One by one, 10 crystals of three elements are calculated with r2SCAN in the unnamed code, with the goal of finding a mean nearest-neighbour distance of 2.3536 Å within 0.0200 Å. Each candidate's mean atomic mass, known beforehand, appears in the table below.

```
candidate          mean atomic mass (u)
SrHfO3 (R-3)                         63
Ba3SrO8 (Immm)                       52
AlGa3O6 (Cm)                         33
HfNb2C3 (P-3m1)                      67
Hf5C2N3 (R-3m)                       96
HfPbO3 (R3m)                         87
ScInO3 (R-3)                         42
BaTiO3 (Amm2)                        47
HfCo2Si2 (I4/mmm)                    71
Si2Ge3Sn (I-4m2)                     65
```

Earlier results for crystals of three elements show that those with a higher mean atomic mass mostly have a larger mean nearest-neighbour distance. This trend guides the choice among the candidates.

A first calculation on HfNb2C3 yields 2.2571 Å.

Being below the target, this result leads us to HfCo2Si2, which has a higher mean atomic mass of 71 u. The calculation returns 2.3472 Å.

Since this result falls within the tolerance, this is the crystal that was sought, found after two runs.